**Determination of the biaxial strain in the (001) plane at which Ni2SiGe (P2_1/m) attains a target in-plane stress**

To locate the biaxial strain in the (001) plane giving an in-plane stress of -5.89 GPa (within 0.60 GPa) for Ni2SiGe (P2_1/m), a series of LDA calculations was run in CP2K. The grid of settings comprised -2, -1, +1 and +2 % only.

The first run, at +2 %, gave 5.29 GPa. The result was too high. It is known that more stretching needs more tensile stress. The search therefore moved to +1 %, and this run gave 2.93 GPa.

From the last two points, a linear estimate put the target at roughly -2.7 %. The closest setting, -2 %, was used next and gave -6.19 GPa. This was within the tolerance, and the search ended.